Search over biaxial strain in the (0001) plane for a target density in Sn2SeS3 (P3m1)

The question here is at which biaxial strain in the (0001) plane the density of Sn2SeS3 (P3m1) reaches 4.84 g/cm³, within 0.01 g/cm³. We answer it with calculations using PBE+D3(BJ) in GPAW. Results can be looked up for the settings -1, 0, +1 and +2 %, but not for any intermediate setting.

Starting at 0 %, we obtain 4.93 g/cm³. At this point the result is too high. It is known that stretching a crystal usually lowers its density. The search therefore continues with +2 %, and the value becomes 4.84 g/cm³. With this result the target of 4.84 g/cm³ is met, and the search ends.